Sheets that contain tellurium: picking a crystal with the desired work function

Among 8 sheets that contain tellurium, I looked for one with a work function of 5.01 eV to within 0.04 eV, running r2SCAN+rVV10 in the unnamed plane-wave code on one candidate after the other.

Earlier calculations give the mean nearest-neighbour distance for every candidate, listed below.

| candidate | form | mean nearest-neighbour distance (Å) |
|---|---|---|
| MnGeTe3 | single layer | 2.5951 |
| Ge2Te3 | 4 layers | 2.6128 |
| Ti2Te2C | 3 layers | 2.3766 |
| Zr2TiTe6 | 2 layers | 2.8358 |
| ZrTiSnTe6 | single layer | 2.8369 |
| Si2Te | 2 layers | 2.4165 |
| ReWTeS3 | 2 layers | 2.4341 |
| CrTe2 | 3 layers | 2.6978 |

Among sheets that contain tellurium, a larger mean nearest-neighbour distance has mostly gone with a larger work function in earlier results, so the next candidate is chosen accordingly. I started with ReWTeS3 and got a work function of 4.00 eV. The last result lies below the target. Going to a larger mean nearest-neighbour distance, the choice is Zr2TiTe6 with 2.8358 Å, giving 5.03 eV. That matches the target within the tolerance, so the search stops with this crystal.